The task is to identify which of 12 crystals that contain oxygen has a band gap within 0.1 eV of 1.2 eV, calculating the band gap with PBEsol+D3(BJ) in GPAW 26.7.0 for one candidate at a time. All calculations used structures relaxed beforehand with PBEsol.

The mean atomic mass of each candidate is already known and listed below.

| candidate | structure | mean atomic mass (u) |
|---|---|---|
| MgZn2CdO4 | P3m1 | 41.4 |
| BaSnO3 | cubic perovskite | 60.8 |
| ZnSiO3 | C2/m | 28.3 |
| AgNO2 | Imm2 | 38.5 |
| ZnCd2O3 | P-3m1 | 56.4 |
| CaTeO4 | I4_1/a | 38.6 |
| NaClO3 | P2_1/m | 21.3 |
| MgZnCdO3 | Cm | 41.7 |
| InCuO | Cmme | 64.8 |
| ZnO | rock salt | 40.7 |
| Mg2AlGa3O8 | R-3m | 29.5 |
| MgZnO2 | R-3m | 30.4 |

The search draws on a trend seen earlier for crystals that contain oxygen: a higher mean atomic mass mostly comes with a smaller band gap.

1. Candidate 1, MgZnCdO3, yields 0.8 eV.
2. Below target, so the search moves to AgNO2, with a lower mean atomic mass (38.5 u), and obtains 1.2 eV.

This is the crystal the search was looking for.